We look for the strain along [010] under uniaxial stress at which the density of Ge2N2O (Imm2) reaches 4.59 g/cm³, within 0.01 g/cm³, and answer this with PBEsol+D3(BJ) calculations in VASP 6.6.1. We restrict the search to -3, -1.5, 0, +1.5 and +3 %, since the setup allows runs at these settings only.

Our first run uses 0 % and returns 4.57 g/cm³. The last run leaves the value too low. It is known that stretching a crystal usually lowers its density. Accordingly, the next run takes −3 %, giving 4.66 g/cm³. The results at −3 % and 0 % bracket the target. We therefore try −1.5 %, between the two, and get 4.62 g/cm³. The results for the neighbouring settings −1.5 % and 0 % straddle 4.59 g/cm³, and neither is close enough. The search settles on 0 %, the closer of the two, with 4.57 g/cm³. A linear fit between them reaches the target at about −0.6 %.